Locating a crystal with a chosen bulk modulus among crystals of space group P-4m2 that contain germanium

This protocol describes a search through 9 crystals of space group P-4m2 that contain germanium for a bulk modulus of 202 GPa, within 6 GPa. The candidates are calculated one by one with VASP 6.6.1 at the r2SCAN level.

We begin from values obtained in earlier calculations. The formation energy of each candidate is shown below.

| candidate | formation energy (eV/atom) |
|---|---|
| SiGe2Sn | 0.07 |
| Si3Ge | 0.01 |
| GeSnPb2 | 0.19 |
| Si2GeSn | 0.12 |
| SiGe2Pb | 0.20 |
| Ge3Sn | 0.05 |
| GeSiC2 | -0.02 |
| Nb2Co2SiGe | -0.59 |
| Ge3C | 0.52 |

Previous results for crystals of space group P-4m2 that contain germanium suggest a rule we can use here: a higher formation energy mostly comes with a lower bulk modulus. We pick candidates accordingly.

1. We begin with Si3Ge. Result: 92 GPa.
2. The result is below the target. We therefore choose a candidate with a lower formation energy, namely Nb2Co2SiGe (-0.59 eV/atom), and obtain 203 GPa.

Hence this crystal is the one we set out to find, and the search ends.